**Adjusting thickness of a film with (11-20) faces to reach a target ionisation energy in ZnInAsSe (R3m)**

This search finds the thickness of a film with (11-20) faces that brings the ionisation energy of ZnInAsSe (R3m) to 5.53 eV, with a tolerance of 0.01 eV. All runs were done with r2SCAN in the unnamed plane-wave code. For this question, the choice is limited to 4.2, 8.3, 12.5 and 16.7 Å, since those are the only settings at which runs are possible.

A first calculation at 4.2 Å returns 5.64 eV.

Starting from an extreme setting, the first result was too high. Settings on that side are exhausted by definition, so we move inward to 12.5 Å. The result there is 5.46 eV.

The runs at 4.2 Å and 12.5 Å fall on either side of the target. The next run, at 8.3 Å between them, yields 5.54 eV.

That meets the target within the tolerance, which ends the search after three runs.